The aim is to find the strain along [0001] under uniaxial stress at which the volume per atom of MnGeO3 (R-3) reaches 10.972 Å³, within 0.010 Å³. Calculations with PET-OMat-S in UPET are used. Only the settings -2, -1, 0, +1 and +2 % are accessible to the calculations.

At 0 %, the first run yields 10.939 Å³. Because stretching a crystal usually gives it more volume, a value that is too low points to the next setting, +2 %. It gives 11.074 Å³.

The results at 0 % and +2 % bracket the target. A run at +1 %, between them, gives 11.006 Å³. The target of 10.972 Å³ lies between the results for 0 % and +1 %, which are neighbouring settings, yet neither result is within tolerance. The search ends without a match. The nearest result, 10.939 Å³, comes from 0 %. Linear interpolation places the target at about +0.5 %.

All runs so far, in chronological order:

| strain (%) | volume per atom (Å³) |
|---|---|
| 0 | 10.939 |
| 2 | 11.074 |
| 1 | 11.006 |